To find a crystal with a change in volume per atom of 3.21 %, within 0.20 %, among 13 point defects in crystals that contain selenium, the candidates are calculated successively with r2SCAN+D3(BJ) in VASP. The candidates, together with their distances to the site's neighbours from earlier calculations, are listed below.

```
candidate	crystal structure	defect	mean distance to neighbours (Å)
Hf2Se3S	Pm	Te-doped, cell of 24 atoms	2.87
ZrHf3Se8	P2/m	As-doped, cell of 24 atoms	2.64
Sb2Se3	Pnma	Cl-doped, cell of 40 atoms	2.91
Sn2Te2SeS	P3m1	25% Bi	2.91
Hf2Sn2Se5S3	Pm	Te-doped, cell of 24 atoms	2.89
Ga3InSe3S	P3m1	Si-doped, cell of 32 atoms	2.31
MoSe2	P6_3/mmc	12.5% In	2.67
TiSnSe3S	Pm	16.7% As	2.64
W2Te2SeS	P3m1	P-doped, cell of 24 atoms	2.44
SnSe2	CdI2 type	I-doped, cell of 27 atoms	3.06
MoTeSe	P-6m2	Bi-doped, cell of 24 atoms	2.87
NbWSe4	P-6m2	P-doped, cell of 24 atoms	2.40
BiSbTe2Se	P2/m	25% I	3.24
```

For point defects in crystals that contain selenium, earlier results suggest that a larger distance to the site's neighbours usually accompanies a larger change in volume per atom, and the candidates are chosen with this in mind.

The first calculation, for Bi-doped MoTeSe, gives a change in volume per atom of 0.01 %.

This result is too low, so a crystal with a larger distance to the site's neighbours is taken next: BiSbTe2Se with 25% I, with a distance to the site's neighbours of 3.24 Å. It gives 3.16 %.

This crystal thus satisfies the criterion, and the search ends here.